### Which of the point defects in crystals that contain niobium comes closest to the wanted substitution energy

Candidates from a set of 11 point defects in crystals that contain niobium are calculated in turn, with rVV10 in the unnamed plane-wave code, until one has a substitution energy within 0.1 eV of 0.7 eV.

Earlier calculations provide the following distance to the site's neighbours for the candidates.

| candidate | crystal structure | defect | mean distance to neighbours (Å) |
|---|---|---|---|
| NbMoTe4 | P-6m2 | Fe-doped, cell of 24 atoms | 2.690 |
| NbWS4 | P-6m2 | Bi-doped, cell of 24 atoms | 2.701 |
| NbWSe3S | Pmm2 | V-doped, cell of 24 atoms | 2.470 |
| NbMoS4 | Cm | Te-doped, cell of 36 atoms | 2.774 |
| TaNbPdSe6 | Cm | As-doped, cell of 45 atoms | 2.680 |
| TiNb2PtS8 | P3m1 | Hf-doped, cell of 48 atoms | 2.550 |
| NbS3 | P-1 | W-doped, cell of 32 atoms | 2.555 |
| NbSe2 | P6_3/mmc | S-doped, cell of 24 atoms | 2.481 |
| Nb2Sn2SeS7 | P3m1 | Bi-doped, cell of 36 atoms | 2.842 |
| NbWSe4 | P-6m2 | Fe-doped, cell of 24 atoms | 2.514 |
| Nb2PdSe2S4 | C2/m | Al-doped, cell of 45 atoms | 2.409 |

Previous results for point defects in crystals that contain niobium relate the two properties. Those with a larger distance to the site's neighbours mostly have a higher substitution energy, and this directs the choice.

1. Fe-doped NbWSe4 is calculated first and gives a substitution energy of 1.6 eV.
2. The value lies above the target. Next comes V-doped NbWSe3S, which has a smaller distance to the site's neighbours, namely 2.470 Å, and gives 0.7 eV.

This crystal fulfils the condition. The search ends after two runs.